# Locating a prescribed Young's modulus among crystals that contain strontium

The task is to identify, among 11 crystals that contain strontium, one with a Young's modulus of 196 GPa within 6 GPa. Calculations with r2SCAN in the unnamed plane-wave code are carried out for one candidate at a time.

The candidates and their formation energies, as known from earlier calculations, are summarised below.

| candidate | formation energy (eV/atom) |
|---|---|
| Sr2Ti2O5 (P4/mmm) | -3.1806 |
| Sr3TaGa3Si2O14 (P321) | -2.9263 |
| SrNiBr6 (R-3m) | -1.1586 |
| Sr2HfGeO6 (Fm-3m) | -3.0802 |
| Sr2Ca2Bi2O (Imm2) | -1.7056 |
| BaSrCu2Ge6 (Amm2) | -0.3527 |
| SrNiWAs2 (I-4m2) | -0.5006 |
| Sr4GeSnO8 (C2/m) | -2.6564 |
| SrAl2 (cubic Laves) | -0.2920 |
| Sr2AgSbO6 (I4/m) | -1.9144 |
| Sr2TiTaNi2As4 (C222) | -0.8767 |

For crystals that contain strontium, a higher formation energy has mostly been accompanied by a lower Young's modulus in earlier results. This relation is used to direct the search.

The search started from Sr2AgSbO6, for which the calculated Young's modulus is 69 GPa. Because the result is too low, a candidate with a lower formation energy followed, namely Sr2Ti2O5 with -3.1806 eV/atom. The calculated value is 213 GPa. A linear estimate from the last two results suggests a formation energy of roughly -3.0311 eV/atom. The closest remaining candidate is Sr2HfGeO6, with -3.0802 eV/atom, whose calculation yielded 284 GPa. The result for Sr2HfGeO6 did not follow the rule of thumb and moved away from the target. The formation energy is therefore not the sole determinant, and the search continues. Since the value exceeds the target, the next candidate was chosen with a higher formation energy. This is Sr4GeSnO8, at -2.6564 eV/atom, and the result was 192 GPa. This crystal is therefore the one sought, and the search is concluded after four runs.